### Finding the biaxial strain in the (0001) plane that gives CdHgTeS (P3m1) the wanted density

Here's the question: at which biaxial strain in the (0001) plane does the density of CdHgTeS (P3m1) reach 6.39 g/cm³, to within 0.01 g/cm³? We answer it with PW91 calculations in SIESTA 5.4.2. Our options for the calculation are -2, -1, 0, +1 and +2 %. Any answer has to be one of these.

Starting with +2 %, the result is 6.11 g/cm³.

We are too low at this point. The physics helps here: stretching a crystal usually lowers its density. So we move to 0 %, and that gives 6.25 g/cm³.

A linear estimate from the last two runs points to about -2.0 %. Taking the nearest available setting, -2 %, we get 6.39 g/cm³.

That is within the tolerance, so we stop.